Finding a target mean nearest-neighbour distance among crystals of three elements

We search 13 crystals of three elements for a mean nearest-neighbour distance of 2.478 Å, within 0.020 Å, running PET-OMAD-S in UPET 0.3.1 on a single candidate at each step.

The following table gives the mean atomic mass of the candidates, known before the search.

<table>
<tr><th>candidate</th><th>mean atomic mass (u)</th></tr>
<tr><td>CdSnAs2 (R-3m)</td><td>95.2</td></tr>
<tr><td>ZnSnN2 (P-4m2)</td><td>53.0</td></tr>
<tr><td>Al3Cu3Ir2 (P3m1)</td><td>82.0</td></tr>
<tr><td>Mg3CdO4 (Pm-3m)</td><td>31.2</td></tr>
<tr><td>Cu2AuSn3 (C2/m)</td><td>113.4</td></tr>
<tr><td>AlInPt (half-Heusler)</td><td>112.3</td></tr>
<tr><td>AlGa7Sb8 (P3m1)</td><td>93.1</td></tr>
<tr><td>Si4Ge5Sn (Cm)</td><td>59.4</td></tr>
<tr><td>ZnCd4Te5 (R3m)</td><td>115.3</td></tr>
<tr><td>ScAlCu2 (Heusler)</td><td>49.8</td></tr>
<tr><td>MgAuSb (half-Heusler)</td><td>114.3</td></tr>
<tr><td>Pb3Te2Se (P-3m1)</td><td>159.3</td></tr>
<tr><td>GaInSe2 (P4/mmm)</td><td>85.6</td></tr>
</table>

For crystals of three elements, earlier results indicate that the mean atomic mass and the mean nearest-neighbour distance mostly rise together. The search therefore picks candidates by their mean atomic mass.

The search begins with Pb3Te2Se. Its mean nearest-neighbour distance comes out at 3.143 Å.

The result lies above the target. We move to a lower mean atomic mass and take Al3Cu3Ir2 (82.0 u), which yields 2.469 Å.

That identifies the crystal in question, which ends the search after two runs.